The question considered here is which of 12 single layers has an electron affinity of 3.5 eV, within 0.1 eV. The electron affinity is calculated for one candidate at a time with r2SCAN in VASP. Before these calculations, the structures were relaxed with a different method, PBE.

For each of the candidates, the band gap is already known from previous calculations and is shown below.

| candidate | band gap (eV) |
|---|---|
| HfTiSe3S | 0.244 |
| CrHg2O4 | 2.049 |
| Sn2Se3S | 1.083 |
| HgSnCl4 | 2.125 |
| MgCdCl4 | 4.853 |
| NbReS4 | 1.298 |
| Cr3CoS4Br4 | 0.551 |
| CaHgH4O4 | 2.293 |
| BiSbI6 | 2.574 |
| Bi2Se3 | 1.181 |
| Sb2Te3 | 0.903 |
| GeAs | 1.755 |

For single layers, previous results indicate that the electron affinity is mostly smaller where the band gap is larger. The choice of the next candidate is based on this trend.

For BiSbI6, the first candidate, the calculation yields 4.0 eV. As the result exceeds the target, the next candidate should have a larger band gap. MgCdCl4, with 4.853 eV, gives 3.5 eV. Since this result is within the tolerance, the crystal in question is the one looked for.